I wanted to find out which of 10 crystals that contain zirconium had a density of 8.149 g/cm³, within 0.100 g/cm³. The candidates were calculated one at a time with LAK in VASP 6.6.1. The following table lists the candidates with their mean atomic mass, which did not need to be calculated.

```
candidate          mean atomic mass (u)
ZrTiO4 (P2_1/c)                    33.8
ZrWN2 (P-6)                        75.8
ZrFe2Si2 (I4/mmm)                  51.8
ZrTiPb2O6 (P4mm)                   64.9
ZrC (rock salt)                    51.6
Zr6FeTeS (P-6)                     84.8
ZrMoN2 (P-6m2)                     53.8
ZrTi3C4 (Cmmm)                     35.4
ZrHf3O8 (C2/m)                     62.9
Zr2HfCN2 (P3m1)                    66.8
```

Earlier results showed a trend for crystals that contain zirconium: those with a higher mean atomic mass mostly had a higher density. This guided which candidate was tried.

First, ZrTiO4 was calculated, giving a density of 4.737 g/cm³. This was too low, so a crystal with a higher mean atomic mass was chosen next: Zr2HfCN2, whose mean atomic mass was 66.8 u. It gave 8.877 g/cm³. From a straight line through the last two results, the target corresponded to a mean atomic mass of about 61.0 u. Among the candidates left, ZrHf3O8 was nearest at 62.9 u. Its result was 8.190 g/cm³. The result was within the tolerance, so this crystal was the one looked for.